Finding the biaxial strain in the (100) plane at which Sr2TiRuO6 (P4/mmm) attains a chosen mean nearest-neighbour distance

At what biaxial strain in the (100) plane does Sr2TiRuO6 (P4/mmm) reach a mean nearest-neighbour distance of 2.108 Å, within 0.002 Å? I addressed this with a series of PET-OMat-S calculations in UPET. Calculations can be carried out only at the following settings: -2.4, -1.2, 0, +1.2 and +2.4 %.

I began at +1.2 % and obtained 2.131 Å. The value obtained so far was too high. Since stretching a crystal usually moves its atoms apart, I chose 0 % as the next setting, which gave 2.125 Å.

From a linear estimate through the last two points, the target should lie at roughly -3.4 %. I chose -2.4 % as the nearest available setting, which gave 2.091 Å. The last two runs, joined by a straight line, point to about -1.2 %. At -1.2 %, the closest available setting, I obtained 2.108 Å. This is close enough to 2.108 Å to fall within the tolerance, so no further runs were needed.